Goal: find, among 10 crystals that contain indium, a crystal with a band gap of 3.49 eV, within 0.10 eV. We run HSEsol in VASP on one candidate at a time. The structures themselves were relaxed beforehand with PBEsol. We start from the mean atomic mass of each candidate, which is already known:

```
candidate          mean atomic mass (u)
Al3In2As2P3 (R3m)                    55
Ce3InO (Pm-3m)                      110
MnInBr3 (R3m)                        82
In4SbAs2P (R3m)                      95
AlInO3 (P6_3/mmc)                    38
AlInCu2O4 (R-3m)                     42
InBPN (P3m1)                         43
AlInP2 (R3m)                         51
ScAlIn2N4 (Pm)                       45
ZnIn2Te4 (I-4)                      115
```

In crystals that contain indium, the trend from earlier results is that the band gap is mostly smaller where the mean atomic mass is higher. We'll let that guide the choice.

We start with InBPN, and its band gap comes out at 0.65 eV. Since the result is below the target, we pick AlInO3 with its lower mean atomic mass of 38 u. That gives 3.92 eV. A straight line through the last two results puts the target at a mean atomic mass of about 39 u. The closest remaining candidate is AlInCu2O4, at 42 u, and it gives 2.03 eV. Think of it as a window on mean atomic mass, from 38 u up to 42 u. The results so far, together with the rule behind the search, say the crystal for 3.49 eV belongs in there. No candidate we still have untried is inside the window. AlInO3 is the closest, with 3.92 eV.